**Picking one of the crystals that contain selenium by its effective hole mass**

To find which of 11 crystals that contain selenium had an effective hole mass of 0.13 mₑ (tolerance 0.01 mₑ), I calculated the effective hole mass candidate by candidate using SIESTA 5.4.2 with LDA. The geometries came from an earlier relaxation with r2SCAN.

Values of minimum direct gap for all candidates were available from earlier calculations, as follows:

<table>
<tr><th>candidate</th><th>structure</th><th>minimum direct gap (eV)</th></tr>
<tr><td>ZnIn4CdSe8</td><td>C2</td><td>0.864</td></tr>
<tr><td>Ba2YInSe5</td><td>Cmc2_1</td><td>1.071</td></tr>
<tr><td>Zn2SeS</td><td>Cm</td><td>1.668</td></tr>
<tr><td>Zn2Cd4Te5Se</td><td>Pmm2</td><td>0.537</td></tr>
<tr><td>Zn2Pb2SeS3</td><td>P3m1</td><td>1.107</td></tr>
<tr><td>Mg2Zn2SeS3</td><td>P3m1</td><td>1.881</td></tr>
<tr><td>Zn2Cd2SeS3</td><td>P3m1</td><td>1.145</td></tr>
<tr><td>Cd2SeS</td><td>Cm</td><td>0.712</td></tr>
<tr><td>Ge8Te5Se3</td><td>Cm</td><td>0.475</td></tr>
<tr><td>Cd2SeS</td><td>P3m1</td><td>0.550</td></tr>
<tr><td>IrSnSe</td><td>P2_1/c</td><td>0.820</td></tr>
</table>

I relied on a trend seen in earlier results for crystals that contain selenium: a larger minimum direct gap mostly came with a larger effective hole mass.

1. First I calculated ZnIn4CdSe8. Its effective hole mass was 0.24 mₑ.
2. The result was above the target, so the next candidate needed a smaller minimum direct gap. I chose Zn2Cd4Te5Se (0.537 eV), which gave 0.13 mₑ.

Since that was close enough to 0.13 mₑ, this crystal was the one sought.